This search sought the biaxial strain in the (100) plane giving Si2GeN4 (Pm) a density of 4.14 g/cm³, within 0.01 g/cm³. All runs used LDA with VASP 6.6.1. Runs were possible only at -3.6, -2.4, -1.2 and 0 %.

Run 1 was made at 0 % and gave 4.02 g/cm³. The last value came out too low. As stretching a crystal usually lowers its density, the appropriate side was clear, and -2.4 % produced 4.15 g/cm³. This was within the tolerance, and the search for 4.14 g/cm³ ended after two runs.